Target volume per atom for Ti3SbO2 (P-3m1): scan of pressure

Calculations with r2SCAN in VASP 6.6.1 determine the pressure that brings the volume per atom of Ti3SbO2 (P-3m1) to 12.13 Å³ within 0.04 Å³. Only the settings 0, 3, 6, 9 and 12 GPa are available for runs.

First run at 3 GPa gives 12.71 Å³. As pressure lowers the volume per atom, a value that is too high points to 6 GPa. That run gives 12.50 Å³. A straight line through the last two results points to about 11.3 GPa. The nearest setting, 12 GPa, gives 12.15 Å³. The search is complete after three runs, as this result lies within tolerance.